Calculations with PBEsol, carried out in GPAW, are used to find the share of Br replaced by Cl at which Zn2CdHgP2Br2 (Pmm2) has a volume per atom of 25.38 Å³, to within 0.08 Å³. At settings other than 0, 25, 50, 75 and 100 %, no runs could be done.

The first run, at 0 %, gives 25.82 Å³.

The first run was made at one end of the available range of settings, and its value was too high. Only settings on one side therefore remain, and the next run, at 25 %, gives 25.39 Å³. This lies within the tolerance, and the search ends after two runs.